Selecting one of the crystals that contain nitrogen by its minimum direct gap

This search goes through 10 crystals that contain nitrogen to find a minimum direct gap of 2.885 eV within 0.100 eV. The calculations use HSE06@PBE in GPAW, one candidate at a time. The crystal structures had been relaxed beforehand with a different method, PBEsol. The mean atomic mass of each candidate is already known and is listed below.

```
candidate   structure  mean atomic mass (u)
Al7As2P3N2         Cm                  32.8
Al2GaBN4           Cm                  23.8
Ga4As2PN          I-4                  59.2
AlGaIn2N4          Pm                  47.8
Y3Al5N8            Cm                  32.1
Al5BN6             R3                  19.1
HfSi3Ge2N8         Pm                  37.1
GaC2N          P222_1                  26.9
SrZn2N2         P-3m1                  49.3
Y2AsN            P3m1                  66.7
```

Earlier results for crystals that contain nitrogen show that those with a higher mean atomic mass mostly have a smaller minimum direct gap. This guides the choice among the candidates.

1. The search starts with Al5BN6, which gives 5.780 eV.
2. Since the value is too high, AlGaIn2N4 is taken next for its higher mean atomic mass of 47.8 u. The result is 1.729 eV.
3. A linear estimate gives a mean atomic mass of about 39.6 u. Among the remaining candidates, HfSi3Ge2N8 comes closest at 37.1 u. It gives 4.031 eV.

By the search rule and the results so far, the wanted crystal should have a mean atomic mass from 37.1 u to 47.8 u. Among the untried candidates, none has a mean atomic mass in this range. The search therefore ends here. The closest result is 4.031 eV, obtained for HfSi3Ge2N8.